# Searching crystals that contain gallium for a given formation energy

This entry searches 15 crystals that contain gallium for one with a formation energy of -0.630 eV/atom, within 0.080 eV/atom. Each candidate is calculated in turn with r2SCAN+D3(BJ)-ATM in the unnamed code. From earlier calculations, the candidates have the following values of mean nearest-neighbour distance.

| candidate | mean nearest-neighbour distance (Å) |
|---|---|
| GaTlCu2S4 (I-42m) | 2.327 |
| LiGaSe2 (I-42d) | 2.436 |
| Ga4C3 (R-3m) | 2.003 |
| Y2AlGa2InN6 (P1) | 1.986 |
| Ga2O3 (Pbcn) | 1.932 |
| Al2GaIn2N5 (R3m) | 1.942 |
| Ga3InSb3As (Amm2) | 2.608 |
| GaInTe2 (P-6m2) | 2.682 |
| GaInTe3 (R32) | 2.840 |
| Mg2VGaP4 (I-4) | 2.341 |
| GaSe (P6_3/mmc) | 2.445 |
| AlGaIn2Sb3As (Cm) | 2.597 |
| NbGaO4 (P2/c) | 1.914 |
| Ga2O3 (R-3c) | 1.922 |
| GaCuO2 (P6_3/mmc) | 1.881 |

For crystals that contain gallium, earlier results point to a simple pattern: the mean nearest-neighbour distance and the formation energy tend to rise together. A larger mean nearest-neighbour distance mostly means a higher formation energy, and the choice follows from that.

A first calculation for Ga3InSb3As yields a formation energy of -0.196 eV/atom.

Too high. Moving to a smaller mean nearest-neighbour distance, the next choice is LiGaSe2 (2.436 Å), which yields -1.059 eV/atom.

A linear estimate based on the last two results gives a mean nearest-neighbour distance of about 2.522 Å. Since AlGaIn2Sb3As is nearest among those left, at 2.597 Å, it is calculated next and gives -0.260 eV/atom.

The last two results, joined by a straight line, suggest a mean nearest-neighbour distance of about 2.522 Å. Next is therefore GaSe, at 2.445 Å, the nearest remaining candidate, giving -0.683 eV/atom.

That is close enough to -0.630 eV/atom, which makes this the crystal the search was after.